# Candidates from crystals of space group Imm2 with a target mean nearest-neighbour distance

One candidate at a time, the mean nearest-neighbour distance of 14 crystals of space group Imm2 is calculated with r2SCAN in the unnamed plane-wave code until one comes to 2.60 Å, within 0.03 Å. The table below lists the mean atomic mass already known for each candidate.

```
candidate	mean atomic mass (u)
SiGe2Sn	73.01
Cu2GeS3	49.32
VMoN2	43.73
Ta2CN	96.98
Y3AlInN5	47.86
Ti3MoCN	44.26
Mg2CdWTe6	111.05
Ga2Te3	104.45
Zn2CdSe3	80.01
Hf2Ti2NbC4N	60.77
Si7C3	23.26
Hf3C3N8	48.83
In5As2P3	81.69
CdWPb2O6	80.66
```

Earlier results for crystals of space group Imm2 show that those with a higher mean atomic mass mostly have a larger mean nearest-neighbour distance. This guides the choice.

Starting with Mg2CdWTe6 gives a mean nearest-neighbour distance of 2.68 Å.

Since the value is above the target, a candidate with a lower mean atomic mass follows: Ta2CN, at 96.98 u. Result: 2.24 Å.

From the last two points, a linear estimate points to a mean atomic mass of roughly 108.49 u. Ga2Te3, with 104.45 u, is the nearest candidate left. Its result is 2.60 Å.

The target value 2.60 Å is met by this crystal, and the search stops.